Using PBEsol in Quantum ESPRESSO, candidates from 16 crystals of space group R3m that contain nitrogen are calculated one after another to find a minimum direct gap of 0.9 eV, within 0.1 eV.

The table below lists the mean nearest-neighbour distance for each candidate, taken from earlier calculations.

```
candidate  mean nearest-neighbour distance (Å)
KCNO                                    1.5958
YInN2                                   2.1875
ScAl2InN4                               2.1331
YScAl2N4                                2.1622
Si2GeN4                                 1.8450
SiGe4SnN8                               1.9300
CuCSN                                   1.4689
AlB4P4N                                 1.8774
Li2Mg2PN                                2.2569
BaSrBrN                                 2.8049
Sc5B2N7                                 1.8630
NaCSN                                   1.6420
Al4InN5                                 1.9070
AlBPN                                   1.7652
CsNO3                                   1.6285
AgCNO                                   1.4830
```

In earlier results for crystals of space group R3m that contain nitrogen, the minimum direct gap is mostly smaller where the mean nearest-neighbour distance is larger. This is used to choose the next candidate.

1. The search opens with Sc5B2N7, which gives 2.0 eV.
2. Since the result is above the target, the next candidate has a larger mean nearest-neighbour distance. The choice is YInN2 (2.1875 Å), which gives 0.9 eV.

That value lies close enough to 0.9 eV, and this crystal ends the search after two runs.